**Search over biaxial strain in the (100) plane for a prescribed mean nearest-neighbour distance in TiMoN2 (C2/m)**

The aim is to find the biaxial strain in the (100) plane at which the mean nearest-neighbour distance of TiMoN2 (C2/m) equals 2.160 Å to within 0.001 Å. Calculations were performed with PET-MAD-S 1.6 in UPET. The computed settings are restricted to -0.8, 0, +0.8 and +1.6 %.

Starting at 0 %, the calculation gives 2.145 Å. The result is too low. The side of the next step is fixed by the fact that stretching a crystal usually moves its atoms apart, and the run at +0.8 % gave 2.153 Å. The last two results, connected by a straight line, meet the target at about +1.50 %. At +1.6 %, the closest available setting, the result is 2.160 Å. With this result inside the tolerance, the search is complete. It required three runs.

The runs described above are listed below in the order in which they were performed.

| strain (%) | mean nearest-neighbour distance (Å) |
|---|---|
| 0 | 2.145 |
| 0.8 | 2.153 |
| 1.6 | 2.160 |